## Finding the strain along [010] under uniaxial stress at which Sc6InN7 (Immm) reaches a target volume per atom

To answer at which strain along [010] under uniaxial stress the volume per atom of Sc6InN7 (Immm) reaches 11.36 Å³ within 0.01 Å³, runs with PET-MAD-S 1.6 in UPET are carried out. Only the settings -4.5, -3, -1.5 and 0 % were available for the runs.

At -4.5 %, the first run yields 11.18 Å³. It is known that stretching a crystal usually gives it more volume. With the present value too low, the next run therefore uses -3 %, which yields 11.27 Å³. From a straight line through the last two points, about -1.5 % should reach the target. Running at the nearest setting, -1.5 %, gives 11.36 Å³. The tolerance is satisfied at this point, which concludes the search.